# Finding a crystal with a set density among crystals of space group P-6m2 that contain phosphorus

This search covers 9 crystals of space group P-6m2 that contain phosphorus and looks for a density of 2.310 g/cm³ within 0.200 g/cm³, using LDA as implemented in CP2K for one candidate after another.

Each candidate's mean atomic mass is known in advance and given below.

```
candidate  mean atomic mass (u)
ScIn2SbP2                 76.38
Al6PN5                    21.91
Mg2PBr                    39.87
Co2SbP                    67.65
MoPBr                     68.94
Mo2PN                     59.22
GaBP2                     35.62
InBPN                     42.65
BP                        20.89
```

Earlier results for crystals of space group P-6m2 that contain phosphorus show that those with a higher mean atomic mass mostly have a higher density. We use this to guide the choice among the candidates.

Our first calculation is for ScIn2SbP2: 4.557 g/cm³.

Too high. The next candidate is Mo2PN, with a lower mean atomic mass of 59.22 u, and it gives 8.368 g/cm³.

The value for Mo2PN moved the wrong way, which shows that the mean atomic mass is not the whole story. We keep going. To bring the value down we choose a lower mean atomic mass: BP has 20.89 u and gives 2.244 g/cm³.

That meets the target of 2.310 g/cm³ within the tolerance, and the search stops here.